The target is a density of 6.7 g/cm³, within 0.2 g/cm³. The candidates are 10 crystals of two elements. They are calculated one after the other with PBE in the unnamed plane-wave code. Already known for all candidates is the mean atomic mass, listed here:

| candidate | mean atomic mass (u) |
|---|---|
| VS3 (Pm-3n) | 36.78 |
| NaF (R3m) | 20.99 |
| NbMn (NiAs type) | 73.92 |
| InAs (P6/mmm) | 94.87 |
| Ge2Se3 (R-3c) | 76.43 |
| Si3As2 (P-3m1) | 46.82 |
| CsH (rock salt) | 66.96 |
| AgPb2 (I4/mmm) | 174.09 |
| MoSi2 (Pmmm) | 50.71 |
| Sc3H2 (P-3m1) | 27.38 |

Earlier results for crystals of two elements show that a higher mean atomic mass mostly goes with a higher density. This guides the choice among these candidates.

First comes CsH. The calculated density is 3.3 g/cm³. The value falls short. A higher mean atomic mass should help, so InAs (94.87 u) is next. It gives 6.8 g/cm³. This is within the tolerance. The search is complete.